Screening films with (100) faces for a target ionisation energy

The question was which of 15 films with (100) faces had an ionisation energy of 4.69 eV, within 0.10 eV. I calculated the ionisation energy for one candidate at a time with PBE in GPAW 26.7.0.

The mean nearest-neighbour distance of each candidate was already known from earlier calculations:

| candidate | crystal structure | film | mean nearest-neighbour distance (Å) |
|---|---|---|---|
| LiAg3Cl4(100) | C2/m | 12.8 Å | 2.52 |
| AlGa2SbAs2(100) | I-4m2 | 6.3 Å | 2.52 |
| AlGaInAs3(100) | Imm2 | 4.2 Å | 2.47 |
| Cd2SnTe3(100) | I4/mmm | 8.8 Å | 2.90 |
| SrTiO3(100) | I4/mcm | 8.3 Å | 2.01 |
| Ga5Sb2As3(100) | C2 | 18.8 Å | 2.55 |
| ScSnSe2I(100) | I-4m2 | 4.5 Å | 2.64 |
| CoIrSiGe(100) | P2_1 | 4.6 Å | 2.32 |
| Sn3TeSe2(100) | Immm | 4.4 Å | 2.82 |
| SiO2(100) | – | 8 Å, O at the surface | 1.64 |
| GaAlAs2(100) | P-4m2 | 10.2 Å | 2.47 |
| GeSe2(100) | Fdd2 | 6.9 Å | 2.35 |
| NaBiS2(100) | Fdd2 | 4.1 Å | 2.58 |
| CO2(100) | P4_12_12 | 6.1 Å | 1.29 |
| ZnCd2Te3(100) | I-4m2 | 4.6 Å | 2.69 |

I relied on a trend seen in earlier results for films with (100) faces: a larger mean nearest-neighbour distance mostly came with a lower ionisation energy.

The search began with ScSnSe2I(100), for which I got 5.73 eV.

That was too high, so I took a crystal with a larger mean nearest-neighbour distance next: Cd2SnTe3(100), with a mean nearest-neighbour distance of 2.90 Å. It gave 4.78 eV.

With this crystal inside the tolerance, the search was complete after two runs.